There are 12 crystals of two elements to choose from, and the aim is a band gap of 1.904 eV, within 0.090 eV. Each candidate's band gap is computed separately at the HLE17 level in VASP. The geometries used here are those obtained from an earlier relaxation with HSE06+D3. The following table lists the known mean atomic mass of all candidates.

| candidate | mean atomic mass (u) |
|---|---|
| HfSe2 (CdI2 type) | 112 |
| CO2 (Pa-3) | 15 |
| HgF (I4/mmm) | 110 |
| Bi2Te3 (R3m) | 160 |
| HgBr (I4/mmm) | 140 |
| HgCl (I4/mmm) | 118 |
| SnS2 (P6_3mc) | 61 |
| Bi2Te3 (R-3m) | 160 |
| Se2C (P4_2/mnm) | 57 |
| MoSe2 (R3m) | 85 |
| InSe (P-6m2) | 97 |
| SnS2 (R-3m) | 61 |

In earlier results for crystals of two elements, the mean atomic masses and band gaps have mostly moved in opposite directions, a higher mean atomic mass usually meaning a smaller band gap. The selection follows this pattern. Starting with HfSe2, one obtains a band gap of 0.858 eV. The next candidate, MoSe2, has a lower mean atomic mass, namely 85 u, since the last result was too low. Its value is 1.153 eV. The two most recent results, taken as lying on a straight line, indicate a mean atomic mass of approximately 16 u. CO2, with 15 u, is closest to this and yields 8.456 eV. Being too high, the result points towards a higher mean atomic mass. The choice falls on SnS2 (P6_3mc) (61 u), which gives 1.848 eV. The target of 1.904 eV is matched to within the tolerance, and the search among the crystals stops here.